The aim is to locate the share of Cu replaced by Ni for which the Poisson's ratio of Cu (fcc) comes to 0.29 within 0.01, using PBEsol in the unnamed plane-wave code. The calculations can only be done at 25, 50, 75 and 100 %, not at values in between.

The search begins at 75 %, which gives 0.31. That is too high, and since a single run does not show which way to go, a second run was made at 25 %, giving 0.35.

The change went the wrong way, so the next run is at 100 %, on the other side. That yields 0.29. That falls within the tolerance, so no further runs are needed.